Using Quantum ESPRESSO with PBE, I searched for the biaxial strain in the (010) plane at which the density of ZrTi2N3 (Immm) comes to 6.080 g/cm³, within 0.007 g/cm³. Calculations were possible at -0.5, 0, +0.5 and +1 %, and at no other settings.

First run at 0 %: 6.031 g/cm³.

Stretching a crystal usually lowers its density. Given that the value is too low, -0.5 % is the sensible next setting, and it gives 6.079 g/cm³. This one is inside the tolerance, and the search ends with two runs.